We want the volume per atom of Nb3Sn (Pm-3n) at 18.30 Å³, within 0.03 Å³, and need the biaxial strain in the (001) plane that gets us there. Method: PBEsol, program: VASP 6.6.1. The available settings are limited to 0, +1, +2 and +3 %, and the answer must be sought among these.

At 0 % the first run comes out at 18.14 Å³.

+1 % is the next setting to try, since the current value is too low and stretching a crystal usually gives it more volume. It comes out at 18.30 Å³. That is within the tolerance, so the search stops here after two runs.